# Screening crystals of space group P2/m for a target formation energy

Question: which of 9 crystals of space group P2/m has a formation energy of -0.71 eV/atom, within 0.02 eV/atom? The formation energy is calculated with rVV10 in the unnamed plane-wave code, one candidate at a time. The table lists the volume per atom of each candidate, as known from earlier calculations.

\begin{tabular}{lr}
\hline
candidate & volume per atom (Å³) \\
\hline
ZrTaSn2Se8 & 26.51 \\
ZrWS4 & 20.38 \\
BiSbTe3 & 35.20 \\
MoSnS4 & 21.53 \\
TiPtSe2S2 & 21.35 \\
NbPt3Se4S4 & 21.17 \\
AsPTe3 & 28.52 \\
TiMoSe4 & 21.69 \\
Bi4Te4SeS & 33.43 \\
\hline
\end{tabular}

The choice is guided by earlier results for crystals of space group P2/m: a larger volume per atom has mostly come with a higher formation energy.

First up is BiSbTe3, at -0.17 eV/atom. The result is too high. Next comes ZrTaSn2Se8, whose volume per atom is smaller (26.51 Å³). It gives -0.63 eV/atom. To come down, the next choice is TiMoSe4, whose volume per atom of 21.69 Å³ is smaller. It gives -0.71 eV/atom. TiMoSe4 meets the target with -0.71 eV/atom, after three runs.